Finding the strain along [100] under uniaxial stress that gives ZrGeO4 (Cmmm) the wanted density

The question is at which strain along [100] under uniaxial stress the density of ZrGeO4 (Cmmm) comes to 5.65 g/cm³, within 0.01 g/cm³. It is settled by PET-OMAD-S calculations run in UPET 0.3.1. The settings open to us are limited to 0, +1, +2 and +3 %.

The first run, at 0 %, gives 5.68 g/cm³. Next run: +1 %, chosen because the value is too high and stretching a crystal usually lowers its density. It gives 5.65 g/cm³. The search ends with this run, as the result lies within the tolerance.